Using MACE with MACE-MPA-0, we search for the pressure at which LiScAg2Cl6 (Fm-3m) reaches a density of 3.54 g/cm³, within 0.02 g/cm³. Calculations are available only at the following settings: 0, 1.5, 3, 4.5 and 6 GPa.

A first run at 4.5 GPa yields 3.74 g/cm³.

The value so far is too high. Since pressure raises the density, the next setting should lie on the side this indicates, so we try 1.5 GPa. It gives 3.53 g/cm³.

This is within the tolerance of the target, so the search ends here.